Tuning the mean nearest-neighbour distance of Cu (fcc) by thickness of a film with (110) faces

Calculations with EAM in LAMMPS are used to determine the thickness of a film with (110) faces at which Cu (fcc) has a mean nearest-neighbour distance of 2.488 Å, within 0.001 Å. Runs can be carried out at 3.8, 5.1, 6.3 and 7.6 Å, and at no other settings.

The first run, at 7.6 Å, gives 2.506 Å. Because the opening run at the extreme end of the range already produced a value above the target, the search could move in one direction only. At 6.3 Å the result was 2.505 Å. The direction of the last step was correct, but the target was not reached. Continuing to 3.8 Å gives 2.478 Å. Between 3.8 Å and 6.3 Å the value passes the target, so the calculation continues at 5.1 Å, giving 2.488 Å. With this value inside the tolerance, no further runs are needed.